BaZrO3 (cubic perovskite): finding the pressure that gives a wanted mean nearest-neighbour distance

We looked for the pressure at which the mean nearest-neighbour distance of BaZrO3 (cubic perovskite) comes to 2.267 Å, allowing a tolerance of 0.001 Å. Each run used PBE in VASP. Bear in mind that we can only look at 0, 1.5, 3 and 4.5 GPa, since those are the settings for which runs can be done here.

Starting from 1.5 GPa, the first result is 2.282 Å. The value so far is too high. Since pressure usually brings the atoms closer together, the next setting to try is 4.5 GPa, which gives 2.268 Å. That meets the target within the tolerance, which ends the search after two runs.